The Debye temperature of crystals of space group Pmm2: a screening

The task: among 14 crystals of space group Pmm2, find a crystal with a Debye temperature of 314 K, within 20 K. The unnamed code with PBEsol calculates one candidate after another. Earlier calculations give the mean nearest-neighbour distance of each candidate, as the following table lists.

| candidate | mean nearest-neighbour distance (Å) |
|---|---|
| In6Sb3AsP2 | 2.67 |
| Si7Sn | 2.38 |
| Al3InSbAsP2 | 2.45 |
| YZrHf2 | 3.14 |
| VW2MoC4 | 2.16 |
| TaWMo2N4 | 2.16 |
| InAgTeSe | 2.65 |
| Ga6Sb3AsP2 | 2.49 |
| TiNb3N4 | 2.16 |
| CuIrMo2 | 2.68 |
| RuW2MoC4 | 2.16 |
| AlCuRu2 | 2.59 |
| Al2Ga4AsP5 | 2.37 |
| AlGaSbAs | 2.52 |

The choice follows a trend from earlier results for crystals of space group Pmm2: those with a larger mean nearest-neighbour distance mostly have a lower Debye temperature. Starting with In6Sb3AsP2, we find a Debye temperature of 223 K. The value falls short, so the search moves to a smaller mean nearest-neighbour distance. AlGaSbAs, at 2.52 Å, returns 302 K. That matches the target of 314 K, and the search stops after two runs.